Goal: the biaxial strain in the (0001) plane where WS2 (P6_3/mmc)'s mean nearest-neighbour distance comes to 2.4179 Å, within 0.0010 Å. Calculations are done with PBE+D3(BJ) in the unnamed code. The available settings are -1.5, 0, +1.5 and +3 %, and no others.

First run: 0 %. Result: 2.4074 Å. The result is too low. Recall that stretching a crystal usually moves its atoms apart. We therefore try +3 % and get 2.4281 Å. From the last two runs, a straight line puts the target at about +1.5 %. The nearest setting is +1.5 %. There we get 2.4174 Å. The result is close enough to 2.4179 Å. The search ends after three runs.